**Finding a target elastic constant C11 among crystals of space group Fm-3m that contain chlorine**

We look among 15 crystals of space group Fm-3m that contain chlorine for one with an elastic constant C11 of 16.9 GPa, within 1.0 GPa. The elastic constant C11 is calculated with PBE in VASP, one candidate after another. The following table gives the volume per atom for each candidate. All values come from earlier calculations.

| candidate | volume per atom (Å³) |
|---|---|
| Cs2AgAsCl6 | 29.460 |
| Na6CdCl8 | 24.645 |
| Li6CdCl8 | 19.070 |
| Cs2MoCl6 | 32.894 |
| K2HfCl6 | 29.685 |
| Rb2HfCl6 | 31.368 |
| Cs2TaCl6 | 33.264 |
| Li6MnCl8 | 18.532 |
| Tl2WCl6 | 28.205 |
| Cs2WCl6 | 32.579 |
| Cs2NaLaCl6 | 34.614 |
| Cs2LiLaCl6 | 31.855 |
| K2WCl6 | 27.693 |
| Cs2ReCl6 | 33.114 |
| K2InAgCl6 | 28.830 |

We know from earlier results that, within crystals of space group Fm-3m that contain chlorine, a larger volume per atom usually comes with a lower elastic constant C11, and we let this guide the choice.

For Rb2HfCl6, the first candidate, the calculation yields 15.3 GPa.

To raise the value, the next candidate is Cs2AgAsCl6, with a smaller volume per atom, namely 29.460 Å³. Its result is 35.6 GPa.

Since the value is too high, we choose K2HfCl6, which has a larger volume per atom of 29.685 Å³. The calculation yields 17.5 GPa.

This value lies within the tolerance of the target, so this crystal is the one we were looking for.